### Adjustment of the pressure to reach a chosen band gap for WTeS (R3m)

For WTeS (R3m), we look for the pressure giving a band gap of 0.570 eV, accepting results within 0.005 eV. The calculations use rev-vdW-DF2 in VASP 6.6.1. No intermediate settings are available, as runs are limited to 0, 0.5, 1 and 2 GPa.

Starting at 2 GPa gives a value of 0.501 eV.

With the first run at the limit of the range giving too low a value, the remaining settings all lie on one side of it. Of these, 0.5 GPa is taken next. The result is 0.571 eV. As this falls within the tolerance, the search is complete after two runs.